## The lattice thermal conductivity at 300 K of crystals that contain silicon: locating a crystal with a wanted value

The task is to find which of 12 crystals that contain silicon has a lattice thermal conductivity at 300 K of 152.1 W/(m K), within 4.0 W/(m K). For this, the lattice thermal conductivity at 300 K of one candidate after another is calculated with PBEsol, using VASP.

The Debye temperature of each candidate is known from earlier calculations and is listed in the following table.

| candidate | elastic Debye temperature (K) |
|---|---|
| Si7C (I-42m) | 694 |
| TiSiO4 (I-4m2) | 762 |
| Si9Pb (Imm2) | 442 |
| Si7SnC8 (F-43m) | 957 |
| ZrPdSi (half-Heusler) | 382 |
| ZnSiN2 (R-3m) | 752 |
| SiGe5N8 (R-3m) | 832 |
| AgSi2P3 (Imm2) | 414 |
| ScAuSi (half-Heusler) | 315 |
| Si7PbC8 (F-43m) | 845 |
| AuSi2P3 (Imm2) | 377 |
| RuSi (P2_13) | 516 |

From earlier results it is known that, for crystals that contain silicon, the lattice thermal conductivity at 300 K is mostly higher when the Debye temperature is higher. This rule, which is limited to crystals that contain silicon, is followed here.

A value of 73.7 W/(m K) is obtained for Si7C, the first candidate. A higher Debye temperature should bring the value up, so Si7SnC8 is chosen, with 957 K. Its result is 149.6 W/(m K). With this crystal the target is reached, so no further candidates need to be calculated.